The aim is to find, among 13 crystals of three elements, a crystal whose effective electron mass is 1.56 mₑ within 0.07 mₑ. Each candidate is calculated in turn with LAK in VASP 6.6.1. Earlier calculations provide the band gap for every candidate. The following table collects these values.

```
candidate         band gap (eV)
AgBS2 (I-42d)               2.8
Li8HfO6 (R-3)               6.3
AlCuO2 (R-3m)               2.2
Si3SnO8 (Immm)              4.7
VPO5 (C2/c)                 1.5
Ca4PdO6 (R-3c)              2.2
GaAlAs2 (P-4m2)             1.7
MgZr2O5 (Cmcm)              5.0
GaInP2 (P-4m2)              1.6
SiGeO4 (I-4)                5.3
GaInN2 (P-4m2)              0.8
Na2MoO4 (spinel)            4.8
MoPbO4 (I4_1/a)             3.2
```

Among crystals of three elements, a larger band gap mostly goes with a larger effective electron mass. This is known from earlier results. We use it to choose the next candidate.

The first candidate is SiGeO4, with an effective electron mass of 0.51 mₑ.

Too low a result calls for a larger band gap. The candidate Li8HfO6, at 6.3 eV, gives 1.59 mₑ.

This crystal is the one that was sought. Its value matches the target of 1.56 mₑ within the tolerance.